This workflow looks for the shear strain between [110] and [001] that brings the minimum direct gap of CsPbBr3 (cubic perovskite) to 1.383 eV, allowing a deviation of 0.006 eV, and answers the question with PBEsol calculations in the unnamed plane-wave code. Calculations are limited to a fixed set of settings, namely 0, +1.8, +3.6 and +5.4 %.

The first run, at 0 %, gives 1.423 eV.

With the starting setting at the edge of what is available and its result above the target, the search can only proceed in one direction. It moves to +1.8 %, where the calculation returns 1.395 eV.

Continuing in the same direction, which proved correct but insufficient, the run at +3.6 % yields 1.367 eV.

Because the results for the neighbouring settings +1.8 % and +3.6 % bracket the target of 1.383 eV without either lying within the tolerance, no setting is selected. The nearer one is +1.8 %, which gives 1.395 eV. A straight line through both results meets the target at approximately +2.6 %.